**Notes on biaxial strain in the (001) plane and the target band gap of SnSiO4 (I4_1md)**

The band gap of SnSiO4 (I4_1md) should come to 3.33 eV (tolerance 0.02 eV). The biaxial strain in the (001) plane is varied, and each setting is calculated with r2SCAN in GPAW 26.7.0. Runs can be done only at -2.4, -1.2, 0, +1.2 and +2.4 %.

Run 1, at +1.2 %, yields 3.22 eV.
Too low so far, and one run does not show which way to go. A second run at 0 % gives 3.32 eV.
Close enough to 3.33 eV. Stopped after two runs.